### A search over the biaxial strain in the (0001) plane for the volume per atom of AlGaIn2O6 (P-6m2)

At which biaxial strain in the (0001) plane does the volume per atom of AlGaIn2O6 (P-6m2) come to 10.979 Å³, within 0.030 Å³? This is determined here with PBE calculations carried out in ABINIT 10.8.3. For this question, the available settings are -4.5, -3, -1.5 and 0 %. Runs at any setting in between cannot be made.

The initial run is made at 0 % and gives 11.603 Å³. So far the value is too high. Since stretching a crystal usually gives it more volume, the next setting should lie on the side that corrects this, and -3 % was chosen. It gave 11.201 Å³. The last two runs define a straight line that crosses the target at about -4.7 %. Of the available settings, -4.5 % is closest, and it yields 10.989 Å³. The value now agrees with the target of 10.979 Å³ within the tolerance, and the search is complete after three runs.